Solution: choosing the pressure that gives AgAuPd6Sn4 (P-3m1) its wanted density

Sought is the pressure that brings the density of AgAuPd6Sn4 (P-3m1) to 11.03 g/cm³, to within 0.03 g/cm³, as calculated with PBE in VASP 6.6.1. Only the following settings are available: 0, 1.5, 3 and 6 GPa.

A first calculation at 6 GPa yields 11.51 g/cm³.

Next step: 3 GPa, chosen because the value is too high and pressure raises the density. This run gives 11.27 g/cm³.

From the last two runs, a linear estimate gives about 0.0 GPa. Of the settings available, 0 GPa is nearest: 11.01 g/cm³.

Since this lies within the tolerance of the target value, no further runs are needed.

Listed below, in order of execution, are the runs described so far.

```
pressure (GPa)  density (g/cm³)
6                         11.51
3                         11.27
0                         11.01
```